The question is which of 11 indium-doped crystals reaches a substitution energy of 7.21 eV, give or take 0.10 eV. Each candidate gets its own PBE calculation in Quantum ESPRESSO 7.5. Earlier calculations give us the distance to the site's neighbours for each candidate, listed here:

```
candidate   crystal structure                      defect  mean distance to neighbours (Å)
LiPt2Sn              P6_3/mmc  In-doped, cell of 32 atoms                            3.129
Al4GaP5                   R3m  In-doped, cell of 30 atoms                            2.536
CaLi4CdGe2               R-3m  In-doped, cell of 32 atoms                            3.015
CdSnS3                    R-3  In-doped, cell of 30 atoms                            2.608
ZnHg2Te3                   C2  In-doped, cell of 24 atoms                            2.901
SrTiO3       cubic perovskite  In-doped, cell of 40 atoms                            2.096
SiGeSn2                   R3m  In-doped, cell of 28 atoms                            2.727
Si13Ge3                    Cm  In-doped, cell of 32 atoms                            2.554
HfTaAlC                 P-3m1  In-doped, cell of 32 atoms                            3.093
Al4RuMo                  Cmmm  In-doped, cell of 36 atoms                            2.938
GaAl3N4                Pmc2_1  In-doped, cell of 32 atoms                            2.115
```

In indium-doped crystals, the trend from earlier results is that the substitution energy is mostly lower where the distance to the site's neighbours is larger. We'll let that guide the choice. We begin with In-doped CdSnS3 and get a substitution energy of 0.17 eV. This is too low. A crystal with a smaller distance to the site's neighbours is next. This is In-doped SrTiO3, with a distance to the site's neighbours of 2.096 Å. It gives 7.16 eV. That's within the tolerance of the target, so we have found our crystal.